The target is a minimum direct gap of 3.344 eV with a tolerance of 0.200 eV, among 14 crystals that contain sodium. Calculations use HSE06@PBE in GPAW 26.7.0, one candidate at a time. All structures were taken from an earlier relaxation with PBE. Known values of mean atomic mass for all candidates:

| candidate | structure | mean atomic mass (u) |
|---|---|---|
| NaHO | Cmcm | 13.3 |
| Na2PtO2 | Immm | 54.6 |
| RbNaAu6S4 | Cm | 118.2 |
| Na6TaNbO16 | C2 | 27.8 |
| NaBeAs | P6_3/mmc | 35.6 |
| CsNa2S3 | Amm2 | 45.8 |
| NaI | rock salt | 74.9 |
| NaBiTe2 | R-3m | 121.8 |
| Na2ZnS2 | Ibam | 35.1 |
| NaLiSb2F12 | R-3m | 31.3 |
| NaGaF4 | I-4m2 | 28.1 |
| NaAg3I4 | P-43m | 106.8 |
| KNaHI | P4mm | 47.5 |
| NaTeH6O6F | R3 | 18.1 |

Earlier results for crystals that contain sodium show that those with a higher mean atomic mass mostly have a smaller minimum direct gap. This guides the choice.

We begin with NaBeAs. Its minimum direct gap comes out as 2.037 eV. The last result is below the target, so NaHO follows, whose mean atomic mass of 13.3 u is lower. It yields 4.580 eV. A straight line through the last two results puts the target at a mean atomic mass of about 24.1 u. Of the remaining candidates, Na6TaNbO16 comes nearest (27.8 u) and gives 5.002 eV. The result for Na6TaNbO16 moved away from the target, against the rule of thumb, so the mean atomic mass is not all that counts. The search continues. Since the value exceeds the target, we pick Na2ZnS2, with a higher mean atomic mass of 35.1 u. Its result is 3.391 eV. This crystal is the one that was looked for, so the search ends after four runs.